This entry seeks, among 10 crystals of the CsCl type, one with a lattice parameter a of 3.5642 Å, within 0.0300 Å. The lattice parameter a is calculated for one candidate at a time with r2SCAN+D3(BJ) in GPAW.

For every candidate the mean atomic mass is already available:

<table>
<tr><th>candidate</th><th>mean atomic mass (u)</th></tr>
<tr><td>MgAu</td><td>111</td></tr>
<tr><td>LiIn</td><td>61</td></tr>
<tr><td>CdAg</td><td>110</td></tr>
<tr><td>HgCl</td><td>118</td></tr>
<tr><td>MgCu</td><td>44</td></tr>
<tr><td>PbS</td><td>120</td></tr>
<tr><td>SrHg</td><td>144</td></tr>
<tr><td>MgAg</td><td>66</td></tr>
<tr><td>SrTl</td><td>146</td></tr>
<tr><td>CsCl</td><td>84</td></tr>
</table>

For crystals of the CsCl type, earlier results show that the lattice parameter a is mostly larger where the mean atomic mass is higher. This rule guides which candidate comes next.

For PbS, the first candidate, the calculation gives 3.6077 Å. With the result too high, HgCl is chosen for its lower mean atomic mass of 118 u. It returns 3.5797 Å. With this result, the crystal sought has been found, and the search stops after two runs.